# Searching crystals of space group Cm for a chosen Debye temperature

Here are 12 crystals of space group Cm. We want one whose Debye temperature comes to 274.4 K, within 20.0 K. Candidates are calculated one after another with PET-OMat-S in UPET 0.3.1. The volume per atom of every candidate is known from previous calculations. Here they are.

```json
[
  {"candidate": "Si6GeSnC4", "volume per atom (Å³)": 13.9},
  {"candidate": "Si8Ge2SnC", "volume per atom (Å³)": 20.0},
  {"candidate": "YSc4AlN6", "volume per atom (Å³)": 11.6},
  {"candidate": "Cd12TeSe9S2", "volume per atom (Å³)": 29.7},
  {"candidate": "AlGa6SbAs6", "volume per atom (Å³)": 24.7},
  {"candidate": "Al2GaAsP2", "volume per atom (Å³)": 21.8},
  {"candidate": "In3CuSn", "volume per atom (Å³)": 23.9},
  {"candidate": "Ta2MnFeO8", "volume per atom (Å³)": 13.2},
  {"candidate": "InAgSn", "volume per atom (Å³)": 24.0},
  {"candidate": "Ga4SbAs2P", "volume per atom (Å³)": 24.5},
  {"candidate": "CrRh10W", "volume per atom (Å³)": 14.0},
  {"candidate": "AlGa5As2N4", "volume per atom (Å³)": 14.7}
]
```

The choice of candidates draws on a trend seen in crystals of space group Cm. There, a larger volume per atom mostly goes with a lower Debye temperature. The first candidate is YSc4AlN6. Its Debye temperature comes out at 759.5 K. The result is too high. The next pick is AlGa6SbAs6, with a larger volume per atom of 24.7 Å³. It returns 309.7 K. That is too high, so the next candidate should have a larger volume per atom. The choice is Cd12TeSe9S2, whose volume per atom is 29.7 Å³. It gives 185.3 K. Here the search comes to an end. The results and the guiding rule suggest that the volume per atom of the wanted crystal lies between 24.7 Å³ and 29.7 Å³. Every untried candidate lies outside that range. The best result, 309.7 K, belonged to AlGa6SbAs6. That closes the search after three runs.